For LiO (P6_3/mmc), the biaxial strain in the (11-20) plane giving a density of 2.47 g/cm³ within 0.01 g/cm³ is located with PET-OMat-S+D3(BJ) calculations in UPET. The settings available for runs are limited to -1, 0, +1 and +2 %.

The calculation at 0 % yields 2.43 g/cm³. It is known that stretching a crystal usually lowers its density. With the current value too low, -1 % was therefore chosen next, and 2.47 g/cm³ was obtained. This result lies within the tolerance of the target value, so no further runs were made.